For 10 films that contain boron, an electron affinity of 3.97 eV is sought, within 0.08 eV. One candidate at a time is calculated, using LAK in VASP. The crystal structures were relaxed beforehand with PBEsol. This is a different method.

For each candidate, band gap has already been calculated. The results are given in the table.

| candidate | crystal structure | film | band gap (eV) |
|---|---|---|---|
| BN(110) | – | 8 Å, B at the surface | 3.32 |
| B3AsP2(110) | – | 10 Å, As at the surface | 0.95 |
| B2PN(11-20) | R3m | 8.7 Å | 0.70 |
| AlB3PN3(010) | Cm | 7.0 Å | 1.29 |
| LiBeBO3(010) | P-1 | 11.9 Å | 5.21 |
| AlBN2(11-20) | P3m1 | 5.7 Å | 2.75 |
| BP(110) | zinc blende | 6.4 Å | 1.09 |
| BAs(110) | zinc blende | 10.1 Å | 0.82 |
| AlB2N3(100) | I-4m2 | 8.1 Å | 1.81 |
| B3BiSbAs(11-20) | P3m1 | 7.3 Å | 0.51 |

Among films that contain boron, a larger band gap has mostly been found together with a smaller electron affinity. The choice of candidates is guided by this.

A first calculation is made for BP(110). It gives 5.00 eV.

This is too high. So a crystal with a larger band gap is taken next: AlBN2(11-20), with 2.75 eV. It gives 2.54 eV.

The target is placed at a band gap of about 1.79 eV by a straight line. The nearest candidate left is AlB2N3(100), with 1.81 eV. It gives 3.80 eV.

A linear estimate points to a band gap of about 1.68 eV. Among the remaining crystals, AlB3PN3(010) is closest (1.29 eV). For it, 3.92 eV is found.

The target of 3.97 eV is met by this crystal. The search stops here.